Picking a crystal by formation energy among crystals of space group C2/m

The question is which of 13 crystals of space group C2/m has a formation energy of -2.8924 eV/atom, within 0.1000 eV/atom. I calculated the formation energy with MACE-MPA-0 in MACE, one candidate at a time.

These are the mean nearest-neighbour distance values from earlier calculations, one per candidate:

| candidate | mean nearest-neighbour distance (Å) |
|---|---|
| Fe3Ni8Rh | 2.51 |
| Ta2Co3RhRu2 | 2.67 |
| TaCu | 2.50 |
| ScInO3 | 2.08 |
| Al2FeB6 | 1.90 |
| Nb2W3Mo2 | 2.76 |
| CoNiRuGe6 | 2.48 |
| TiSi3O8 | 1.80 |
| Bi4SbIO4 | 2.51 |
| YScSi2O7 | 1.74 |
| Al3CoNiPt | 2.50 |
| CoPd | 2.55 |
| Ca2PtRhO6 | 2.09 |

What helps here is that, in earlier results for crystals of space group C2/m, a larger mean nearest-neighbour distance has mostly come with a higher formation energy. So the mean nearest-neighbour distance can guide which one to check.

1. Starting with Al3CoNiPt, the calculated formation energy is -0.7152 eV/atom.
2. Too high. Moving to a smaller mean nearest-neighbour distance, the next candidate is Al2FeB6 (1.90 Å), which gives -0.0500 eV/atom.
3. Al2FeB6 went in the opposite direction to what the mean nearest-neighbour distance suggested, so the mean nearest-neighbour distance is only a rough guide. Since the result is above the target, I picked a crystal with a smaller mean nearest-neighbour distance, YScSi2O7 with 1.74 Å, and got -3.3639 eV/atom.
4. The linear estimate from the last two results is a mean nearest-neighbour distance of about 1.76 Å. TiSi3O8 comes closest among those left, with 1.80 Å, and gives -2.8417 eV/atom.

TiSi3O8 comes out at -2.8417 eV/atom, which is close enough to -2.8924 eV/atom. The search took four runs.